Adjusting biaxial strain in the (001) plane to reach a chosen strain normal to the plane in NiCu2Sn (Cmcm)

Question: at which biaxial strain in the (001) plane does the strain normal to the plane of NiCu2Sn (Cmcm) reach -0.46 %, within 0.09 %? Calculations with PBE in GPAW are used to find out. Calculations are limited to -1, -0.5, +0.5 and +1 %.

Starting at -1 %, the calculation gives 0.94 %. A crystal that is stretched in a plane usually gets thinner across it. With the value too high, that points to -0.5 % as the next setting. Result: 0.47 %. Straight-line estimate: +0.49 %. The run at +0.5 %, nearest to it, yields -0.46 %. This meets the target of -0.46 %. Search ends.